I wanted to find out which of 16 crystals that contain sulfur had a volume per atom of 22.99 Å³, within 0.80 Å³. The candidates were calculated one at a time with PBEsol in Quantum ESPRESSO. The known mean atomic mass of the candidates is listed in the next table.

| candidate | structure | mean atomic mass (u) |
|---|---|---|
| Pb5TeSe2S2 | I4mm | 139 |
| Tl2SnAs2S6 | P-3 | 79 |
| CuAgS | Cmcm | 68 |
| MnRhS4 | P2_1/c | 48 |
| Na2SO4 | Fddd | 20 |
| Hg4Te3S | P-43m | 152 |
| SnS | zinc blende | 75 |
| Y2Ni2S3O3 | P-4m2 | 44 |
| CdSO4 | Cmcm | 35 |
| BaB2S4 | Cc | 41 |
| Zn5TeSe3S | Imm2 | 72 |
| Sr4Se3S | Pm-3m | 77 |
| CaFe2S2O | Pmmn | 39 |
| Mn4S5O3 | Pm | 36 |
| Cu3AsS4 | P-43m | 49 |
| Li4Cd2GeSnS8 | Pm | 44 |

For crystals that contain sulfur, earlier results had shown that a higher mean atomic mass mostly went with a larger volume per atom. The next candidate was chosen with this in mind.

1. The first calculation was for Sr4Se3S, and the result was 28.96 Å³.
2. This was too high, so a crystal with a lower mean atomic mass was chosen next: Y2Ni2S3O3, whose mean atomic mass was 44 u. It gave 14.53 Å³.
3. A linear estimate based on the last two results gave a mean atomic mass of about 63 u. The closest remaining candidate, CuAgS at 68 u, gave 17.57 Å³.
4. Because the result was too low, the search turned to a higher mean atomic mass. SnS, with a mean atomic mass of 75 u, gave 32.92 Å³.
5. To bring the value down, a candidate with a lower mean atomic mass was needed. The choice was Zn5TeSe3S, at 72 u, and its result was 22.72 Å³.

The result was within the tolerance, so this crystal was the one looked for.